Tuning the band gap of GaPSe4 (I-4) by biaxial strain in the (001) plane

The question addressed here is at which biaxial strain in the (001) plane the band gap of GaPSe4 (I-4) comes to 1.385 eV within 0.005 eV. Calculations with PBE in VASP provide the answer. Runs can be carried out at -3.6, -2.4, -1.2 and 0 %, and at no other setting.

Starting at 0 %, the calculation returns 1.480 eV.

The value from the first run, made at the end of the available range, is too high. The search accordingly moves to the settings that remain on one side, beginning with -2.4 %, which gives 1.412 eV.

By a linear estimate through the last two points, the target lies at about -3.4 %. The next run therefore uses -3.6 % and gives 1.382 eV.

The result therefore matches the target of 1.385 eV within the tolerance, and no further runs are needed.